Among 13 crystals that contain indium, the search is for one with an effective hole mass of 0.23 mₑ within 0.03 mₑ, using r2SCAN calculations in VASP, one candidate at a time.

For each candidate, the minimum direct gap is already known from earlier calculations:

```
candidate	minimum direct gap (eV)
Sc2AlIn2N5 (R-3m)	2.345
Al3In2As4P (Cm)	1.561
AlInS3 (R-3)	2.260
Al2In6AsP7 (P3m1)	1.449
Al2GaInSbAs3 (P1)	0.800
AlGa2InP4 (Amm2)	1.734
Y2ScInN4 (Cm)	1.718
KIn3P2Te2 (P-4m2)	0.760
YSc3In4N8 (P3m1)	1.326
AlGaIn8As10 (Cm)	0.315
AlGa4In3N8 (Pm)	1.146
ScGa2InS6 (P-3m1)	0.421
AlIn4SbAs4 (Cm)	0.379
```

The choice draws on earlier results for crystals that contain indium: those with a larger minimum direct gap mostly show a larger effective hole mass. A first calculation, for Y2ScInN4, yields an effective hole mass of 0.62 mₑ. Too high. Next comes AlGa4In3N8, whose minimum direct gap is smaller, at 1.146 eV, and its result is 0.41 mₑ. A straight line through the last two results puts the target at a minimum direct gap of about 0.656 eV. Of those left, KIn3P2Te2 comes nearest (0.760 eV), and it gives 0.92 mₑ. With KIn3P2Te2, the result moves away from the target, so the minimum direct gap cannot be all that matters. The search proceeds. With the result too high, AlGaIn8As10 is chosen for its smaller minimum direct gap of 0.315 eV. It yields 0.06 mₑ. The last two results, joined by a straight line, point to a minimum direct gap near 0.403 eV. Next is ScGa2InS6, whose minimum direct gap of 0.421 eV is closest, and it gives 0.22 mₑ. That value lies close enough to 0.23 mₑ, and this crystal ends the search after five runs.